Finding the biaxial strain in the (001) plane that gives Ca2H2BrCl (P4mm) a chosen mean nearest-neighbour distance

For Ca2H2BrCl (P4mm), the task is to locate the biaxial strain in the (001) plane that gives a mean nearest-neighbour distance of 2.480 Å, with a tolerance of 0.002 Å. The runs are done with PBE+D3(BJ) in Quantum ESPRESSO. We cannot choose the setting freely, because runs are possible only at -3, -2, -1 and 0 %.

The first run, at 0 %, gives 2.501 Å. Our current result is too high. We know from physics that stretching a crystal usually moves its atoms apart. This points to -1 % as the next setting, and the calculation gives 2.490 Å.

From a straight line through the two latest points, the target should lie near -1.9 %. The closest setting available, -2 %, yields 2.480 Å. This is within the tolerance of the target, so the search ends here.